## Finding the share of S replaced by Te that gives Zn3Hg2Se2S3 (R3m) the wanted density

At which share of S replaced by Te does the density of Zn3Hg2Se2S3 (R3m) reach 6.26 g/cm³, within 0.02 g/cm³? I ran PBE calculations in VASP to find out. For this check, the available settings are 0, 33.3, 66.7, 83.3 and 100 %, so the answer has to come from one of those.

Starting at 33.3 % gives 6.05 g/cm³. The value is below the target, but one run says nothing about the slope. A second run at 0 % gives 5.85 g/cm³.

A straight line through the last two runs reaches the target at about 68 %. The nearest available setting is 66.7 %, which gives 6.19 g/cm³. Drawing a straight line through the last two results puts the target near 80 %. I ran the nearest setting, 83.3 %, and got 6.26 g/cm³. Close enough to the target of 6.26 g/cm³. Done after four runs.